The task was to find which of 11 crystals that contain oxygen had a band gap of 6.0 eV, within 0.1 eV. The band gap was calculated with mBEEF in VASP for one candidate at a time. Before these calculations, the structures were relaxed with HSE06. The table below gives the mean atomic mass of every candidate, which was known beforehand.

| candidate | structure | mean atomic mass (u) |
|---|---|---|
| TiO2 | Pnma | 26.62 |
| GaInAg2O4 | P2/m | 58.03 |
| YNbO4 | I4_1/a | 40.97 |
| La2MnCdO6 | R3 | 54.12 |
| YCuO2 | R-3m | 46.11 |
| NbBiO4 | I4_1/a | 60.98 |
| GaInAg2O4 | P2/c | 58.03 |
| Li2O | antifluorite | 9.96 |
| ScNbO4 | I4_1/a | 33.64 |
| Y2Cu3BiO6 | C2/m | 56.12 |
| TeO2 | P4_12_12 | 53.20 |

Among crystals that contain oxygen, earlier results indicated that the band gap was mostly smaller where the mean atomic mass was higher. The search was guided by this. We started with TiO2, which gave 3.0 eV. With the result too low, we chose Li2O, whose mean atomic mass of 9.96 u was lower. Its calculation gave 6.0 eV. This was the crystal we had been looking for, and the search ended there.